**Screening crystals of space group P-6m2 for a target elastic constant C44**

Among 14 crystals of space group P-6m2, one is wanted with an elastic constant C44 of 63.26 GPa, give or take 6.00 GPa. The elastic constant C44 comes from PET-OMat-S calculations in UPET 0.3.1, run for one candidate at a time. Earlier calculations already give the mean nearest-neighbour distance for every candidate, as listed here.

```
candidate,mean nearest-neighbour distance (Å)
Hf2Nb3N5,2.2574
Cr4AlPbC2,2.1997
SrCdP,2.8806
MnAl9CdMo,2.6387
TiNbN2,2.1894
Ni2Cu3Ag3,2.4692
TaNi6Si3Ge3,2.4324
LuGaIn2O6,2.0874
InCu2Sb,2.6136
KGeAsCl2,2.6992
Nd2GaAu2Bi,2.9159
NbCo4W,2.4677
Ir4SiGe,2.5356
Ag4PtIr3,2.7587
```

In earlier results for crystals of space group P-6m2, the ones with a larger mean nearest-neighbour distance mostly had a lower elastic constant C44. This serves as a guide for the search.

The first candidate is Cr4AlPbC2, and its elastic constant C44 comes out as 25.08 GPa. Since the result is below the target, a crystal with a smaller mean nearest-neighbour distance comes next. LuGaIn2O6, at 2.0874 Å, gives 64.32 GPa. The result falls within the tolerance, so this crystal is the answer and no more candidates need checking.